## Screening of crystals that contain magnesium by band gap

A crystal with a band gap of 4.374 eV (tolerance 0.200 eV) is sought among 11 crystals that contain magnesium. Each candidate is calculated in turn, using PBE in GPAW 26.7.0. The crystal structures had been relaxed beforehand with r2SCAN. The candidates are listed with their known mean atomic masses:

| candidate | structure | mean atomic mass (u) |
|---|---|---|
| Mg2SeS | P3m1 | 39.9 |
| Mg3HgTe2Se2 | Pmmm | 85.8 |
| Mg4Ta2O9 | P-3c1 | 40.2 |
| Mg2CdGe3O6 | Cm | 39.6 |
| Mg2ZnCd2Se2S3 | Cm | 59.3 |
| Mg3ZnSe3S | Cm | 50.9 |
| MgCdSiGeO6 | R3 | 33.3 |
| MgCd2Te2Se | Cm | 97.2 |
| Mg3SnTe2Se2 | Pmmm | 75.6 |
| MgRh6P4 | P-6m2 | 69.6 |
| Sr2CaMgC4O12 | Pm | 24.0 |

In earlier results for crystals that contain magnesium, the band gap is mostly smaller where the mean atomic mass is higher. This was taken as a guide for the search among crystals that contain magnesium.

The first candidate is MgCd2Te2Se. Its band gap comes out as 1.046 eV.

To raise the value, Mg3ZnSe3S is calculated (mean atomic mass 50.9 u, lower): 2.171 eV.

Since the result is too low, Sr2CaMgC4O12 follows, its mean atomic mass being lower at 24.0 u. It gives 4.502 eV.

With this result the search ends, since this crystal is the one being looked for.